At which pressure does MoSiC2 (P-4m2) have a mean nearest-neighbour distance of 1.9320 Å, to within 0.0010 Å? Calculations with r2SCAN in VASP are used to answer this. The available settings are 0, 2.5, 5 and 7.5 GPa, and runs at settings in between are not possible.

Starting at 0 GPa, the calculation gives 1.9400 Å.

At present the value is too high. Physics tells us that pressure usually brings the atoms closer together, so 2.5 GPa comes next. Its result is 1.9319 Å. With this result inside the tolerance, no further runs are needed.